Searching crystals of three elements for a target formation energy

Which of 13 crystals of three elements has a formation energy of -2.31 eV/atom, within 0.09 eV/atom? To find out, we calculate the formation energy with PBE+U in VASP 6.6.1 for one candidate after another.

Before the search, we already know the mean atomic mass of each candidate, as listed below.

```
candidate            mean atomic mass (u)
MnIn3F6 (P4/mnc)                    51.34
EuIr2Pb2 (P4/nmm)                  190.16
CaEu2Zn8 (Immm)                     78.82
CaCo2O3 (Pmmn)                      34.32
HfMn9O20 (C2/m)                     33.10
VMn4O8 (C2/m)                       30.67
GdPt2Ge (Pnma)                     155.01
EuCu9Ag2 (P6_3/mmc)                 78.30
V2Cr3O8 (P2_1)                      29.68
Gd4In5Co2 (P2/m)                   120.09
Eu4PdGe12 (I4/mmm)                  93.28
CrCu4F7 (R3m)                       36.60
Eu4CdIr (F-43m)                    152.08
```

For crystals of three elements, earlier results suggest that a higher mean atomic mass usually comes with a higher formation energy, and the search follows this.

1. We start with GdPt2Ge. Its formation energy is -0.98 eV/atom.
2. The result lies above the target, so the search moves to a lower mean atomic mass. EuCu9Ag2, at 78.30 u, gives -0.03 eV/atom.
3. With EuCu9Ag2 the value moved the wrong way, despite its mean atomic mass. Other factors matter too, and the search goes on. Since the result exceeds the target, the next choice is VMn4O8, whose mean atomic mass of 30.67 u is lower. It yields -2.08 eV/atom.
4. Since the result exceeds the target, the next choice is V2Cr3O8, whose mean atomic mass of 29.68 u is lower. It yields -2.33 eV/atom.

This crystal is the one the search was for. It took four runs to find it.